# Finding the biaxial strain in the (11-20) plane that gives Sn (P6_3/mmc) the desired density

Calculations with PBE in Quantum ESPRESSO 7.5 were used to determine at which biaxial strain in the (11-20) plane the density of Sn (P6_3/mmc) comes to 5.431 g/cm³, within 0.010 g/cm³. Runs are available at -3, -2, -1 and 0 % and at no other settings, which means the setting in question can only be one of these.

A first calculation at 0 % yields 5.356 g/cm³. It is known that stretching a crystal usually lowers its density. With the current value too low, this pointed the search toward -2 %, and the run there gave 5.503 g/cm³. Drawing a straight line through the two most recent points puts the target at roughly -1.0 %, and the run at -1 %, the nearest available setting, yields 5.430 g/cm³. The result is within the tolerance of the target, which concludes the search.